The question was which of these 8 crystals of two elements reaches an elastic constant C33 of 127.90 GPa, give or take 7.00 GPa. I worked through them one by one with HISS in the unnamed code.

Earlier calculations give the mean nearest-neighbour distance for each candidate, as follows:

```
candidate         mean nearest-neighbour distance (Å)
V2W (I4/mmm)                                   2.6028
NbAu3 (P4/mmm)                                 2.8869
Pt3Re (I4/mmm)                                 2.7165
ScCu (CsCl type)                               2.8279
ScCo (CsCl type)                               2.6759
MgS (wurtzite)                                 2.4439
Y2C (R-3m)                                     2.4873
ZnS (wurtzite)                                 2.3336
```

From what we already know about crystals of two elements, a higher elastic constant C33 usually comes with a larger mean nearest-neighbour distance. That guided the next pick.

I started with V2W, whose elastic constant C33 came out at 296.05 GPa. Too high. Next I took MgS, whose mean nearest-neighbour distance is smaller (2.4439 Å), and got 89.28 GPa. The last two points, on a straight line, suggest a mean nearest-neighbour distance of about 2.4736 Å. Among those left, Y2C is nearest with 2.4873 Å. It came out at 130.09 GPa. So this is the crystal I was looking for, and I stopped after three runs.